### Finding the biaxial strain in the (111) plane that gives ZnO (rock salt) a chosen density

The biaxial strain in the (111) plane is adjusted until the density of ZnO (rock salt) lies within 0.010 g/cm³ of 6.778 g/cm³. Each run uses SevenNet-l3i5 as implemented in SevenNet 0.13.0. Only the settings -2, -1, 0, +1 and +2 % are accessible in the calculations.

Starting at 0 %, the calculation returns 6.622 g/cm³. The last result was too low. The correction follows from the fact that stretching a crystal usually lowers its density. The next run was made at −1 %. This gave 6.697 g/cm³. A straight line through the last two runs reaches the target at about −2.1 %. The nearest available setting is −2 %, which gives 6.775 g/cm³. This result lies within the tolerance, so the search ends here.

The table that follows records each run in the sequence in which it was performed.

| strain (%) | density (g/cm³) |
|---|---|
| 0 | 6.622 |
| −1 | 6.697 |
| −2 | 6.775 |